The uniaxial stress of ZrHf5N6 (P2/m) is to be brought to 3.4 GPa, within 0.4 GPa, by choosing the strain along [010] under uniaxial stress. Calculations use r2SCAN in VASP 6.6.1. Only the settings -1, -0.5, +0.5 and +1 % are available for calculation.

The first run, at -1 %, gives -3.7 GPa.

The last result was too low. The relevant physical fact is that more stretching needs more tensile stress. Accordingly, -0.5 % was chosen next. This run gave -1.8 GPa.

A straight line through the last two runs reaches the target at about +0.87 %. The nearest available setting is +1 %, which gives 3.6 GPa.

This result matches the target of 3.4 GPa within the tolerance. The search ends here, after three runs.

All runs described above are collected in the following table in chronological order.

```
strain (%)  uniaxial stress (GPa)
-1                           -3.7
-0.5                         -1.8
1                             3.6
```